**Search of crystals that contain niobium for a wanted mean nearest-neighbour distance**

To find a crystal among 14 crystals that contain niobium with a mean nearest-neighbour distance of 2.65 Å (within 0.02 Å), I calculated candidates one at a time using PET-OMAD-S in UPET.

For all candidates, the mean atomic mass is known beforehand:

```
candidate     structure  mean atomic mass (u)
Y3NbO7             Cmcm                    43
Ti4Ta2NbMoC8         Pm                    52
Ta5NbC6           P-3m1                    89
TiNbAl3IrRu4       Amm2                    82
Ti5Nb2N7           C2/m                    37
Nb2TeC             Imm2                    81
Nb6AlBi            Pm-3                    99
TaNb4N5            R-3m                    62
Li2TaNbSe6          R-3                    76
Ta2NbMoP4          P3m1                    84
TaNb2B6            R-3m                    48
NbMoN2             Pmma                    54
Nb2BAs         P6_3/mmc                    68
HfNbCN           P4/mmm                    74
```

Earlier results for crystals that contain niobium show that those with a higher mean atomic mass mostly have a larger mean nearest-neighbour distance, which helps guide the choice.

For Nb2BAs, the first candidate, the calculation gives 2.37 Å.

Too low. Moving to a higher mean atomic mass, the next candidate is Nb6AlBi at 99 u, giving 2.64 Å.

With that, the search is over, since this crystal meets the target within tolerance.